Sought is the biaxial strain in the (001) plane at which YNiBi (half-Heusler) has a maximum zone-centre phonon frequency without LO shift of 195.20 cm⁻¹, within 1.00 cm⁻¹. Calculations with r2SCAN+rVV10 in the unnamed plane-wave code are used. Runs are restricted to -3, -1.5, 0, +1.5 and +3 %, and no other settings can be used.

Starting at 0 %, the result is 185.40 cm⁻¹. Too low. A second run at −3 % is needed to establish the direction and gives 206.16 cm⁻¹.

From a straight line through the last two results, the target is expected at about −1.4 %. The run at −1.5 %, the nearest possible, gives 195.68 cm⁻¹. This is within the tolerance, and the search ends.